# Target density of Zn3SeS2 (P3m1): determination of the biaxial strain in the (0001) plane

Calculations with PET-OMAD-S+D3(BJ) in UPET determine the biaxial strain in the (0001) plane at which the density of Zn3SeS2 (P3m1) comes to 4.60 g/cm³, within 0.01 g/cm³. The accessible settings are limited to -1.5, 0, +1.5 and +3 %.

At 0 %, the first result is 4.78 g/cm³. With the value too high and given that stretching a crystal usually lowers its density, the next run uses +1.5 %. It gives 4.69 g/cm³. A linear estimate from the last two runs puts the target near +3.0 %. The closest setting available is +3 %, which gives 4.60 g/cm³. This meets the target within the tolerance, and no further runs are needed.